Among 13 films that contain sulfur, which one has an ionisation energy of 4.29 eV, to within 0.06 eV? Each candidate is calculated in turn with LDA, using GPAW. The geometries come from an earlier relaxation with PBE. For each candidate the band gap is known from earlier work, and the values are shown below.

```
candidate          crystal structure                     film  band gap (eV)
CdHg2S3(11-20)                  P3m1                    4.2 Å           1.50
AlInS3(10-10)                    R-3                    5.5 Å           1.59
GeSnTeS(11-20)                   R3m                    4.2 Å           0.99
Si5Te2S8(110)                      –  10 Å, Te at the surface           1.56
ZnS(110)                 zinc blende                    5.8 Å           2.25
Zr2SO3(010)                        –   10 Å, S at the surface           2.09
Al2SeS(100)                   Pmn2_1                    7.5 Å           1.20
Ge3TeSeS(010)                     Cm                    6.0 Å           0.93
MgSnS2(110)                   P4/mmm                    5.6 Å           0.78
Ca2Zn2SeS3(11-20)               P3m1                    6.3 Å           2.22
Al2CS(11-20)                     R3m                   13.8 Å           0.81
Cd2SeS(11-20)                   R-3m                    4.0 Å           0.97
MgZnSeS(11-20)                  P3m1                    8.1 Å           2.40
```

For films that contain sulfur, previous calculations suggest that the band gap and the ionisation energy tend to rise together. We choose the next candidate on that basis.

The search begins with Al2CS(11-20), for which the result is 4.98 eV. Since the value is too high, we try MgSnS2(110), whose band gap is smaller at 0.78 eV. The result is 4.30 eV. This crystal meets the requirement, so no further candidates need to be checked.